# Looking through crystals of space group P4_2/nmc for a wanted band gap

The task is to pick out, from 10 crystals of space group P4_2/nmc, a crystal whose band gap is 8.50 eV within 0.20 eV. Candidates are run one after another with PBE0@PBE in GPAW. All crystal structures had first been relaxed with PBEsol. Candidates with their known mean atomic mass:

```
candidate  mean atomic mass (u)
HfO2                       70.2
NaClO4                     20.4
Zn3P2                      51.6
Pb2OF2                     93.7
SnO2                       50.2
ZrO2                       41.1
Ge2OF2                     39.9
RbClO4                     30.8
CsClO4                     38.7
Sn2OF2                     58.3
```

In earlier results for crystals of space group P4_2/nmc, a smaller band gap was mostly found together with a higher mean atomic mass. This steers the choice.

For Sn2OF2, taken first, the calculated band gap is 3.48 eV. Since the last result is too low, tried RbClO4 (a lower mean atomic mass, 30.8 u) and got 8.40 eV. This crystal meets the target of 8.50 eV. Search ended after two runs.